# Looking through crystals that contain silicon for a set value of longitudinal speed of sound

This search goes through 10 crystals that contain silicon one at a time, calculating the longitudinal speed of sound with PET-MAD-S 1.6 in UPET, until one reaches 5.3 km/s within 0.1 km/s.

The mean atomic mass is available for all the candidates, as follows.

| candidate | mean atomic mass (u) |
|---|---|
| SiGeSn2O8 (C2/m) | 38.8 |
| FeSi (P2_13) | 42.0 |
| Sr2Ca2SiGe (Pmn2_1) | 59.4 |
| Ti3NbSi4 (Pm) | 43.6 |
| HfVSi2 (Pmmm) | 71.4 |
| Pd4Si3Ge (Pm) | 72.8 |
| Si8Ge6SnPb5 (Pm) | 90.8 |
| TiSi4C5 (R3m) | 22.0 |
| ZrMoSiC (R3m) | 56.8 |
| Nb4WSi5 (R-3m) | 69.6 |

Previous results suggest that, for crystals that contain silicon, the longitudinal speed of sound is mostly lower where the mean atomic mass is higher. Candidates are picked with this in mind.

We begin with SiGeSn2O8. Its longitudinal speed of sound is calculated as 8.0 km/s. As the result is above the target, the next candidate should have a higher mean atomic mass. Nb4WSi5, at 69.6 u, comes out at 5.7 km/s. The last two results, joined by a straight line, point to a mean atomic mass of about 75.0 u. Running Pd4Si3Ge (72.8 u), the nearest remaining, gives 5.2 km/s. That is the one. Three runs in all.